Which biaxial strain in its plane gives Bi3SbTe6 (single layer) an electron affinity of 4.5 eV, within 0.1 eV? Runs with HSE06 in VASP settle it. Relaxation of the structures had been done earlier, with PBEsol. No setting other than -3, -1.5, 0, +1.5 and +3 % can be run.

Starting point: 0 %, giving 4.2 eV. The value is too low, and with only one run the direction is open, so a second run is made at +3 %. Result: 4.7 eV. A straight line through the last two runs reaches the target near +1.8 %. The nearest available setting is +1.5 %, which gives 4.5 eV. That meets the target 4.5 eV within the tolerance. Search complete after three runs.